Our aim was to locate the biaxial strain in the (0001) plane at which ZnCd3Se4 (P3m1) has a minimum direct gap of 2.033 eV, allowing a deviation of 0.009 eV, and we did this through a series of TASK calculations in GPAW. The geometries entering these calculations come from an earlier relaxation with PBEsol. Our runs are restricted to -2.25, -1.5, -0.75 and 0 %, which means any answer must come from among these points.

The first run, at -2.25 %, gave 2.012 eV. Since the first result was too low and had come from a setting at the edge of the range, every remaining candidate lay on a single side of it. The search moved to -0.75 %, and this run gave 2.089 eV. Drawing a straight line through the two most recent results puts the target near -1.84 %. We therefore chose -1.5 %, which is as close as the settings allow, and found 2.056 eV. The search ended without a setting that meets the tolerance. The target of 2.033 eV lies between the results for the neighbouring settings -2.25 % and -1.5 %, but neither comes close enough, and the nearer of the two is -2.25 % with 2.012 eV. A straight line between the two results reaches the target at about -1.89 %.